The in-plane stress of Si3GeO8 (P321) is to be brought to -1.4 GPa, within 0.1 GPa, by adjusting the biaxial strain in the (0001) plane. All runs use PBEsol in GPAW. Only the settings -2, -1, +1 and +2 % are accessible to the calculations.

At +2 %, the initial calculation yields 1.2 GPa.
At this stage the result is too high. It is known that more stretching needs more tensile stress. The search therefore moves to -1 %, where the value is -0.7 GPa.
The straight line through the previous two results meets the target at about -2.1 %. Taking the nearest available setting, -2 %, the value obtained is -1.4 GPa.
This lies within the tolerance, and the search ends here.